Which of 11 films that contain lead has a band gap of 1.170 eV, within 0.200 eV? We calculate the band gap for one candidate at a time, with PBEsol in GPAW. The mean nearest-neighbour distance of every candidate is known from earlier calculations. Here they are.

| candidate | crystal structure | film | mean nearest-neighbour distance (Å) |
|---|---|---|---|
| PbS(001) | rock salt | 17.7 Å | 2.7678 |
| BaPb(001) | Cmcm | 12.0 Å | 3.3444 |
| SiGe2Pb(11-20) | R3m | 10.4 Å | 2.4880 |
| PbTe(110) | rock salt | 11.5 Å | 3.1110 |
| GePbSeS(100) | Pmn2_1 | 4.0 Å | 2.6399 |
| PbCO3(010) | Pnma | 5.2 Å | 1.5005 |
| NaPb(110) | P4/mmm | 7.1 Å | 3.2899 |
| PbF2(001) | Pnma | 15.3 Å | 2.3762 |
| Pb2SeS(11-20) | R-3m | 4.3 Å | 2.7229 |
| ZnPbPF(100) | P4/nmm | 7.9 Å | 2.3408 |
| RhPb2(101) | I4/mcm | 4.4 Å | 2.7382 |

Among films that contain lead, a larger mean nearest-neighbour distance mostly goes with a smaller band gap. Earlier results show this. It guides our choice.

1. We start with NaPb(110). The result is 0.000 eV.
2. The result is too low. A crystal with a smaller mean nearest-neighbour distance should help. We choose PbS(001), at 2.7678 Å, and get 0.863 eV.
3. Linear estimate puts the mean nearest-neighbour distance at about 2.5821 Å, so GePbSeS(100) (2.6399 Å) is next. It gives 1.102 eV.

This crystal meets the target of 1.170 eV. The search ends after three runs.